Using r2SCAN+rVV10 in VASP 6.6.1, we look for the biaxial strain in the (001) plane that brings the band gap of Sc2InN3 (I4/mmm) to 0.950 eV, within 0.004 eV. Calculations are available at -0.75, 0, +0.75 and +1.5 % and at no other settings.

As a starting point, we take 0 %. The result is 0.923 eV.

This is too low, and a single run does not show which way to go. So a second run is made at +0.75 %. It gives 0.949 eV.

That is close enough to 0.950 eV, and no further runs are needed.